Finding the thickness of a film with (10-11) faces that gives Ca2P (R-3m) a target mean nearest-neighbour distance

The task is to find the thickness of a film with (10-11) faces at which the mean nearest-neighbour distance of Ca2P (R-3m) reaches 2.7054 Å, within 0.0030 Å. Each run is a PBEsol calculation in VASP 6.6.1. Only the settings 3.5, 7.1, 10.6 and 14.2 Å are supported for runs.

A first calculation at 14.2 Å gives 2.7701 Å. With the first run at an end of the range and its value too high, only one direction is left to explore. The workflow continues with 7.1 Å: 2.7446 Å. The last step was in the right direction but short of the target. The run at 3.5 Å yields 2.7075 Å. This is within the tolerance of the target, and the search ends after three runs.